### How to find the share of Zn replaced by Mg that gives ZnCl2 (Pna2_1) a wanted lattice parameter c

We want to find the share of Zn replaced by Mg at which ZnCl2 (Pna2_1) has a lattice parameter c of 6.205 Å, allowing 0.005 Å either way. Each run is a calculation with PBEsol in VASP. Runs are available at 0, 25, 50, 75 and 100 % and at no other settings.

A first calculation at 50 % yields 6.171 Å. We are below the target, so we need a second point to see the trend. At 100 % we get 6.208 Å. That result is close enough to 6.205 Å, and we can stop. For the exact value of 6.205 Å, interpolation between the runs suggests about 95.9 %.